### Selection from crystals of three elements by band gap

Which of 12 crystals of three elements has a band gap of 5.09 eV, within 0.20 eV? Candidates are calculated one after another with r2SCAN in the unnamed code.

Each candidate is listed below together with its known mean atomic mass.

| candidate | mean atomic mass (u) |
|---|---|
| CdAl2O4 (spinel) | 32.9 |
| EuMg2Sb2 (P-3m1) | 88.8 |
| In2CdO4 (spinel) | 58.0 |
| Be4Te3S (P-43m) | 56.4 |
| H7N2F (Pca2_1) | 5.4 |
| CaWO4 (I4_1/a) | 48.0 |
| Mg5H2O6 (P-3m1) | 16.9 |
| B3AsN2 (Imm2) | 22.6 |
| BaMgF4 (Cmc2_1) | 39.6 |
| Zr2CN (R-3m) | 52.1 |
| BaHI (P4/nmm) | 88.4 |
| SrCaTe2 (R-3m) | 95.7 |

The choice is guided by a trend seen in earlier results for crystals of three elements: as the mean atomic mass rises, the band gap mostly falls.

In2CdO4 is calculated first, giving 1.57 eV. This is too low, so a crystal with a lower mean atomic mass is taken next: Mg5H2O6, with 16.9 u. It gives 5.01 eV. The search among the crystals ends here, since this one fulfils the condition.